Search over pressure for a chosen mean nearest-neighbour distance in Zr4As4C (I4/mmm)

The mean nearest-neighbour distance of Zr4As4C (I4/mmm) is to be brought to 2.497 Å (tolerance 0.001 Å) by varying the pressure. Each run uses PBEsol in VASP. Available settings for the runs: 0, 0.5, 1 and 2 GPa. No other values can be run.

Run 1, at 0.5 GPa, gives 2.500 Å.

Current value: too high. Since pressure usually brings the atoms closer together, the next setting is 2 GPa. Result: 2.485 Å.

The last two runs, joined by a straight line, put the target near 0.80 GPa. At 1 GPa, the nearest setting, the result is 2.495 Å.

Between 0.5 GPa and 1 GPa there is no further setting, and the target 2.497 Å lies between their results without either being within tolerance. Nearest result: 2.495 Å, from 1 GPa. Estimated crossing by straight line: about 0.80 GPa.